For Ga2AsP (P-4m2), the biaxial strain in the (001) plane is varied until the minimum direct gap reaches 1.64 eV, within 0.01 eV. Each value comes from r2SCAN+D3(BJ) in GPAW. Runs are only possible at the settings -4.5, -3, -1.5 and 0 %.

The search begins at −1.5 %, with a result of 1.71 eV.
The result lies above the target. To find the direction, a second run at −3 % follows, giving 1.78 eV.
From a linear estimate the target lies at about 0.0 %. Running at the nearest setting, 0 %, yields 1.64 eV.
This meets the target of 1.64 eV within tolerance, and the search ends after three runs in total.